The aim is to identify which of 11 crystals of three elements has a minimum direct gap of 3.39 eV within 0.08 eV. Candidates are calculated one after another with PBEsol in Quantum ESPRESSO. Prior to these calculations, all structures were relaxed with LDA.

For all candidates, the mean atomic mass is available in advance, as listed below.

| candidate | structure | mean atomic mass (u) |
|---|---|---|
| Al3AsP2 | I-4m2 | 36.30 |
| Y3InN4 | R-3m | 54.70 |
| MgZnO2 | R-3m | 30.42 |
| BaTiO3 | R3m | 46.64 |
| BaTiO3 | P4mm | 46.64 |
| BaTiO3 | cubic perovskite | 46.64 |
| Al3AsP2 | Imm2 | 36.30 |
| MgGeN2 | Pna2_1 | 31.24 |
| Zr3HfO8 | C222 | 48.35 |
| ScIn5N6 | P31m | 58.59 |
| Mg2ZnO3 | P-3m1 | 27.00 |

Earlier results for crystals of three elements show that those with a higher mean atomic mass mostly have a smaller minimum direct gap. This is used to guide the choice of candidates.

For MgGeN2, the first candidate, the calculated minimum direct gap is 2.95 eV.

A lower mean atomic mass is sought in the next candidate because the last result lies below the target. This leads to Mg2ZnO3, with 27.00 u, which gives 3.42 eV.

With this result inside the tolerance, the crystal is identified as the one sought, after two runs.